This section searches for the biaxial strain in the (111) plane that brings the birefringence of AlP (zinc blende) to -0.035, within 0.003. All runs use PBE in Quantum ESPRESSO. The crystal structures come from an earlier relaxation with PBEsol. The calculations are possible at 0, +1, +2 and +3 % and at no other setting.

The first run, at +1 %, gives -0.018.

Because the result is too high and one run gives no direction, we add a run at +3 %, which yields -0.054.

From a linear estimate based on the last two runs, we expect the target near +1.9 %. We run at +2 %, the closest available setting, and obtain -0.035.

The result falls within the tolerance, so no further run is needed.